### Screening crystals of space group Pmm2 that contain nitrogen for a target formation energy

Task: find which of 13 crystals of space group Pmm2 that contain nitrogen has a formation energy of −1.0086 eV/atom, within 0.0500 eV/atom. Formation energy is calculated one candidate at a time with PBEsol in Quantum ESPRESSO. Earlier calculations provide the following volumes per atom for the candidates.

\begin{tabular}{lr}
\hline
candidate & volume per atom (Å³) \\
\hline
TaVCN & 9.89 \\
NbVN2 & 9.55 \\
NbVCN & 11.35 \\
GaInAsN & 18.60 \\
TaNbN2 & 10.64 \\
AlGa3Sb3N & 22.81 \\
TaNb3N4 & 10.66 \\
In6As4PN & 25.14 \\
ScInN2 & 11.84 \\
Al2GaBN4 & 9.44 \\
AlGa3P3N & 17.39 \\
GaIn7N8 & 14.87 \\
Ta2NbRuN4 & 10.48 \\
\hline
\end{tabular}

The choice is guided by earlier results for crystals of space group Pmm2 that contain nitrogen: where the volume per atom is larger, the formation energy is mostly higher as well.

1. Ta2NbRuN4 is calculated first and gives −0.8578 eV/atom.
2. To bring the value down, Al2GaBN4 (volume per atom 9.44 Å³, so smaller) is tried: −1.0076 eV/atom.

With this result inside the tolerance, this crystal is the answer. The search ends.